I want the biaxial strain in the (0001) plane at which Co10NiCu (P3m1) has a density of 8.951 g/cm³, to within 0.020 g/cm³. To find it, I run EAM calculations in LAMMPS. The settings available to me are -1.6, -0.8, 0, +0.8 and +1.6 %, and nothing in between.

At -1.6 % I obtain 9.011 g/cm³.

With the value too high, I use the fact that stretching a crystal usually lowers its density and pick -0.8 % next. This gives 8.912 g/cm³.

Since -1.6 % and -0.8 % are adjacent settings whose results straddle the target of 8.951 g/cm³, and both fall outside the tolerance, no setting succeeds. I report -0.8 % as the closest, with 8.912 g/cm³, and an interpolated estimate of about -1.12 %.